The search covers 12 crystals of four elements and seeks an effective hole mass of 0.9 mₑ, within 0.1 mₑ. The effective hole mass of each candidate is calculated separately with LDA in ABINIT. The geometries had been optimized with PBE prior to the calculations reported here. The table below lists the band gap of every candidate, taken from earlier calculations.

```
candidate   structure  band gap (eV)
CsRbMg2Cl6      P-6m2          4.551
RbMg2AgF6      P4/mmm          2.851
ZrHfPb2O6        P4mm          2.159
AlInAsP          Pmm2          0.693
NaLiNb2O4       P-3m1          1.463
NaLiV2O4        P-3m1          0.824
CsRbCl2O6         R3m          5.249
BaSr2Ti3O9       P3m1          2.174
AlGa2AsP2        P3m1          1.069
BaSrHf2O6       Fm-3m          3.537
LiYSO            P3m1          1.987
CsPbBr2Cl      P4/mmm          1.654
```

The choice of candidates is guided by earlier results for crystals of four elements, in which a larger band gap mostly coincides with a larger effective hole mass.

1. The search starts with BaSr2Ti3O9, whose effective hole mass comes out as 1.3 mₑ.
2. Too high a value calls for a smaller band gap, so CsPbBr2Cl (1.654 eV) follows. It gives 0.2 mₑ.
3. A straight line through the last two results places the target at a band gap of about 1.985 eV. Of the remaining candidates, LiYSO comes closest with 1.987 eV, and it gives 0.8 mₑ.

With this result the search for a crystal matching 0.9 mₑ is complete.